The question is which of 14 films with (100) faces has an ionisation energy of 8.15 eV, within 0.10 eV. The ionisation energy is calculated for one candidate at a time with HSE06@PBE in GPAW. The geometries on which these values rest were obtained by relaxation with PBE. Values of the band gap are available for every candidate from prior calculations. They are given in the table.

| candidate | crystal structure | film | band gap (eV) |
|---|---|---|---|
| Rb2S3(100) | Cmc2_1 | 3.8 Å | 2.510 |
| AlGaO3(100) | C2/m | 15.7 Å | 4.207 |
| ZnSnO3(100) | C2/m | 19.0 Å | 2.242 |
| Pb3TeSe2(100) | Immm | 8.9 Å | 1.276 |
| Si5Ge(100) | Imm2 | 5.8 Å, H-capped | 2.192 |
| HgWTeO6(100) | P-42_1m | 5.3 Å | 4.397 |
| Ga5AsP4(100) | Imm2 | 7.9 Å | 1.910 |
| GaInP2(100) | Pmn2_1 | 6.1 Å | 1.824 |
| Al2O3(100) | – | 12 Å, Al at the surface | 6.047 |
| Al2SeS(100) | Pmn2_1 | 9.4 Å | 1.734 |
| MgSiN2(100) | Pna2_1 | 13.3 Å | 3.486 |
| CsNa2BO3(100) | Pmmn | 14.7 Å | 3.689 |
| KMgSb(100) | P4/nmm | 9.7 Å | 1.510 |
| MgGeN2(100) | Pna2_1 | 11.1 Å | 2.493 |

Within films with (100) faces, those with a larger band gap have in earlier results mostly shown a higher ionisation energy. The next candidate is chosen with this in mind.

The first candidate is MgGeN2(100), whose ionisation energy comes out as 5.74 eV. Being below the target, the result points to a crystal with a larger band gap. For HgWTeO6(100), with 4.397 eV, the calculation gives 8.26 eV. A straight line through the two latest results reaches the target at a band gap near 4.314 eV. With 4.207 eV, AlGaO3(100) is the nearest remaining candidate and gives 8.12 eV. This is the crystal that was looked for, and the search stops here.